# Data on ZrHfS4 (P-3m1): density versus pressure

Calculations with PBE+D3(BJ) in VASP 6.6.1 were used to determine at which pressure the density of ZrHfS4 (P-3m1) comes to 5.6 g/cm³, within 0.1 g/cm³. Runs are available at 0, 1, 2 and 4 GPa and at no other settings, which means the setting in question can only be one of these.

Starting at 0 GPa, the calculation gives 5.1 g/cm³. It is known that pressure raises the density. With the current value too low, this pointed the search toward 1 GPa, and the run there gave 5.2 g/cm³.

A linear estimate from the last two results places the target near 5.0 GPa. The closest setting available is 4 GPa, where the value is 5.5 g/cm³. That is close enough to 5.6 g/cm³ to fall within the tolerance, and no further runs were needed.